**Crystals that contain aluminium: selection by maximum zone-centre phonon frequency without LO shift**

This search covers 9 crystals that contain aluminium. The target is a maximum zone-centre phonon frequency without LO shift of 324.19 cm⁻¹, within 10.00 cm⁻¹, calculated with PET-OMat-S in UPET 0.3.1 for one candidate at a time. For each candidate, previous calculations provide the mean nearest-neighbour distance, as shown below.

```
candidate	structure	mean nearest-neighbour distance (Å)
AlIn4N5	C2/m	2.2260
AlGaIn4N6	P3m1	2.0525
AlGa4InAs6	Cm	2.4987
AlCoCu2	R-3m	2.5547
Al3CuPt	I4mm	2.6524
Al5As4P	R3m	2.4501
YAlN2	Pm	2.0981
Al3NiCu	I4mm	2.5482
HfAl	WC type	2.9925
```

Previous calculations on crystals that contain aluminium show a tendency for the maximum zone-centre phonon frequency without LO shift to be lower when the mean nearest-neighbour distance is larger, and this informs the selection. First, Al3CuPt is calculated, giving 302.51 cm⁻¹. This is too low, so a crystal with a smaller mean nearest-neighbour distance is taken next: AlCoCu2, whose mean nearest-neighbour distance is 2.5547 Å. It gives 318.90 cm⁻¹. This matches the target of 324.19 cm⁻¹ within the tolerance, so the search is complete.